The runs below search 14 crystals that contain zinc for one whose transverse speed of sound is 1.53 km/s, allowing 0.04 km/s either way. Each run covers one candidate and uses PET-MAD-S 1.6 in UPET.

Below, the candidates are listed with their mean atomic mass, which did not need to be calculated for the search.

| candidate | mean atomic mass (u) |
|---|---|
| Zn2Pb2SbAsP2 (P1) | 100 |
| ZnPtSe2 (C2/m) | 105 |
| ZnCd3Te2Se2 (Fmm2) | 102 |
| Zn6TeSe3S2 (Pm) | 68 |
| TiZnCu2Se4 (I-42m) | 70 |
| ZnCdCu4Sn2S8 (C2) | 58 |
| SrCa3Zn2P4 (Amm2) | 46 |
| ZnCu6 (R-3m) | 64 |
| Zn3Cd2SeS4 (R3m) | 63 |
| K6ZnTe4 (P6_3mc) | 74 |
| Zn2Cd3HgS6 (P3m1) | 72 |
| ZnAu2GeTe2Se2 (P1) | 118 |
| Ba2ZnWS6 (Fm-3m) | 72 |
| Zn3HgTeSe3 (Cm) | 95 |

Among crystals that contain zinc, earlier results suggest that the transverse speed of sound mostly falls as the mean atomic mass rises. The search uses this to choose the next candidate.

The first candidate is Zn2Pb2SbAsP2, and its transverse speed of sound comes out as 2.06 km/s.

That is above the target. The next candidate therefore has a higher mean atomic mass: ZnAu2GeTe2Se2, at 118 u, which gives 1.22 km/s.

Drawing a straight line through the last two points gives a mean atomic mass of roughly 111 u for the target, and the nearest remaining candidate, ZnPtSe2 (105 u), yields 1.52 km/s.

The search stops here, since this crystal is the one that was looked for.